### Screening crystals of space group P321 that contain fluorine by formation energy

Which of 13 crystals of space group P321 that contain fluorine has a formation energy of −2.49 eV/atom, to within 0.03 eV/atom? The formation energy is calculated for one candidate at a time, with PBE+U in VASP. Each candidate is listed below together with its mean atomic mass, which is known in advance.

```
candidate    mean atomic mass (u)
LiGaCoF6                       28
Na6Ti2CrF18                    23
NaCdFeF6                       34
LiScNiF6                       25
LiMn2F6                        26
MnInAgF6                       44
K6TiCr2F18                     27
LiFeCoF6                       26
NaGaFeF6                       29
Li6VMn2F18                     20
LiAlFeF6                       23
NaInNiF6                       34
NaMgCrF6                       24
```

Previous work on crystals of space group P321 that contain fluorine shows that a higher mean atomic mass mostly comes with a higher formation energy, which gives us a sensible order in which to try the candidates.

First, Li6VMn2F18 is calculated, giving a formation energy of −2.98 eV/atom. This is too low, so the next candidate should have a higher mean atomic mass: NaGaFeF6, with 29 u. It gives −2.86 eV/atom. The value lies below the target, and the next choice is therefore NaCdFeF6, with a higher mean atomic mass of 34 u. Its result is −2.72 eV/atom. From a straight line through the two most recent results, we need a mean atomic mass of about 42 u. MnInAgF6, with 44 u, is the closest of the remaining candidates and gives −2.51 eV/atom. This is the crystal we were looking for, so the search stops here.